Finding the pressure that gives Ti2MoN3 (P-3m1) the wanted lattice parameter a

Here the target is a lattice parameter a of 2.9557 Å for Ti2MoN3 (P-3m1), within 0.0007 Å, and the quantity we vary is the pressure. Calculations are done with PBEsol in Quantum ESPRESSO. Keep in mind that calculations are available only at 0, 1.5, 3 and 4.5 GPa, so the answer has to be one of these settings.

We start at 3 GPa and obtain 2.9460 Å. So far the result is too low. Recall that pressure usually shortens the lattice parameters. Following that, we try 0 GPa next and obtain 2.9554 Å. This meets the target of 2.9557 Å within the tolerance, so no further runs are needed.